## AuSn (NiAs type): Fermi velocity as controlled by biaxial strain in the (10-10) plane

The question addressed here is what biaxial strain in the (10-10) plane gives AuSn (NiAs type) a Fermi velocity of 11.12 ×10⁵ m/s, to within 0.02 ×10⁵ m/s. Each step is a calculation with PBEsol, carried out in VASP. The available settings are limited to 0, +1, +2 and +3 %.

Starting at 0 %, the value obtained is 11.41 ×10⁵ m/s. The first run used a setting at one end of the available range, and its value was too high. Only settings on one side therefore remain, and the next is +2 %, which gives 11.26 ×10⁵ m/s. On a straight-line estimate the target falls at about +3.9 %, so the next run is at the nearest setting, +3 %. It gives 11.11 ×10⁵ m/s. That lies close enough to 11.12 ×10⁵ m/s, and the search stops after three runs.